**Band gap of BaTi2PbO6 (Amm2) versus pressure: search for a target value**

For BaTi2PbO6 (Amm2), the pressure giving a band gap of 2.272 eV (within 0.020 eV) is determined by PBEsol calculations in Quantum ESPRESSO 7.5. Calculations are available only at 0, 5, 10 and 20 GPa.

We start at 20 GPa and obtain 1.781 eV. With the value of the first run too low at the extreme setting, the search can proceed in one direction only. It continues with 10 GPa, giving 1.928 eV.

The last step went the right way but not far enough, so 0 GPa is next. It gives 2.273 eV. This satisfies the target within tolerance, and the search ends. Between the runs, the interpolated setting for exactly 2.272 eV is about 0.03 GPa.